Calculations with PBE in VASP 6.6.1 were used to determine the strain along [110] under uniaxial stress at which Ba2ZrTiO6 (P4/mmm) attains a volume per atom of 14.288 Å³, within 0.010 Å³. Only the settings -1.2, 0, +1.2 and +2.4 % are accessible in the present set of runs.

Starting from 0 %, we obtain 14.202 Å³. At this stage the result was too low. It is known that stretching a crystal usually gives it more volume, so +2.4 % was chosen next, giving 14.389 Å³. A straight line through the last two runs reaches the target at about +1.1 %. The nearest available setting, +1.2 %, gives 14.294 Å³. Since this result is within the tolerance, no further runs were needed. In total, the search took three runs.

For completeness, the table below gives every run described above in chronological order.

| strain (%) | volume per atom (Å³) |
|---|---|
| 0 | 14.202 |
| 2.4 | 14.389 |
| 1.2 | 14.294 |